# Matching a required formation energy within crystals of space group R3m

Among 9 crystals of space group R3m, the aim is a formation energy of -0.6862 eV/atom (tolerance 0.1000 eV/atom). Candidates are calculated one by one using PBEsol in the unnamed code. The candidates and their mean nearest-neighbour distance, as obtained in earlier calculations, are:

```
candidate	mean nearest-neighbour distance (Å)
In2BiSb	2.847
Y2ScAlN4	2.268
MgAlInO4	1.944
Ge11Sn3	2.506
TiZn3NiSiO8	1.830
MgZn3SiSnO8	1.878
Zn2Hg2TeSe2S	2.490
Mg2Be2TeSe3	2.373
MgO	1.977
```

The choice of the next candidate follows a trend seen in earlier results for crystals of space group R3m: a larger mean nearest-neighbour distance mostly accompanies a higher formation energy.

The first candidate is TiZn3NiSiO8, with a formation energy of -1.9387 eV/atom.

This is too low, so a crystal with a larger mean nearest-neighbour distance follows: Y2ScAlN4, with 2.268 Å. It gives -1.6220 eV/atom.

The value is too low. Next comes Ge11Sn3, with a larger mean nearest-neighbour distance of 2.506 Å, giving 0.0432 eV/atom.

The last two results, joined by a straight line, point to a mean nearest-neighbour distance of roughly 2.402 Å. Mg2Be2TeSe3, with 2.373 Å, is nearest among those left and returns -0.7416 eV/atom.

With the target of -0.6862 eV/atom met, this crystal is the one sought, found after four runs.